**Which biaxial strain in its plane brings the ionisation energy of MgSnP2S6 (single layer) to a set value**

For MgSnP2S6 (single layer), the ionisation energy is to be brought to 5.98 eV, within 0.01 eV, by choosing the biaxial strain in its plane. Calculations with HSE06@PBE in GPAW at different settings settle the question. The calculations use crystal structures that had already been relaxed with another method, r2SCAN. Calculations are available only at -1.6, -0.8, 0, +0.8 and +1.6 %, so the answer has to be chosen from among these settings.

At 0 %, the first run gives a value of 6.12 eV.
The value is above the target, but one run alone does not show the direction, so we try -1.6 % next and obtain 5.98 eV.
With this result inside the tolerance, the search is finished.